The aim is to locate the biaxial strain in the (110) plane for which SnO2 (P4_2/mnm) has a mean nearest-neighbour distance of 2.0662 Å, accurate to 0.0020 Å, and VASP calculations at the PBEsol level serve this purpose. Because runs can be performed only at -1.2, 0, +1.2 and +2.4 %, the discussion that follows is confined to these settings.

Starting at -1.2 %, one obtains 2.0501 Å. The result so far was too low, and since stretching a crystal usually moves its atoms apart, the next run used 0 %, which gave 2.0673 Å. The result is therefore close enough to the target, and the search concluded after two runs. Interpolated between the runs, the setting for a value of precisely 2.0662 Å is about -0.08 %.